### Finding the biaxial strain in the (001) plane that gives LaS (rock salt) the wanted Fermi velocity

Which biaxial strain in the (001) plane gives LaS (rock salt) a Fermi velocity of 6.67 ×10⁵ m/s, within 0.02 ×10⁵ m/s? Calculations with r2SCAN in the unnamed plane-wave code will tell us. Our options for the calculation are 0, +1, +2 and +3 %. Any answer has to be one of these.

Our first run is at 0 %, and it returns 7.15 ×10⁵ m/s.

Look at where we started: an end of the range, and the value was already too high. Only one direction is left, so we go to +2 %, which gives 6.83 ×10⁵ m/s.

If the change were linear, the target would be at about +3.0 %. Nearest to that is +3 %, and the run there gives 6.67 ×10⁵ m/s.

That is within the tolerance, so we stop.

Here are all the runs from above, listed in the order they were done.

| strain (%) | mean Fermi velocity (×10⁵ m/s) |
|---|---|
| 0 | 7.15 |
| 2 | 6.83 |
| 3 | 6.67 |